Problem: among 12 crystals of space group Cm, find one with a band gap within 0.2 eV of 4.6 eV. Method: PW91, in GPAW, calculating one candidate after another. Before these calculations, the structures were relaxed with a different method, PBEsol. To guide the search, we use the mean atomic mass of each candidate, which is already available:

<table>
<tr><th>candidate</th><th>mean atomic mass (u)</th></tr>
<tr><td>ZnCd3HgS5</td><td>76.3</td></tr>
<tr><td>AlGaIn4As5P</td><td>80.1</td></tr>
<tr><td>AlGa2In2As5</td><td>77.1</td></tr>
<tr><td>ZrHfO4</td><td>55.6</td></tr>
<tr><td>Sc2SiGeO7</td><td>27.5</td></tr>
<tr><td>HfW2SnN4O4</td><td>65.4</td></tr>
<tr><td>Ta2BiPSe4O4</td><td>81.8</td></tr>
<tr><td>Al3Ga2BSb6</td><td>80.1</td></tr>
<tr><td>Al5SbAs3P</td><td>51.2</td></tr>
<tr><td>AlGa2InS6</td><td>47.4</td></tr>
<tr><td>Ge2Sb2Te5</td><td>114.1</td></tr>
<tr><td>Si5Ge2Sn3</td><td>64.2</td></tr>
</table>

We can be guided by a trend seen before in crystals of space group Cm: those with a higher mean atomic mass mostly have a smaller band gap. Our first choice is HfW2SnN4O4, which gives 1.5 eV. We are below the target, so we move to Sc2SiGeO7, with a lower mean atomic mass of 27.5 u. Its result is 4.5 eV. The result fits the target of 4.6 eV, so this is the crystal we wanted. In all, the search took two runs.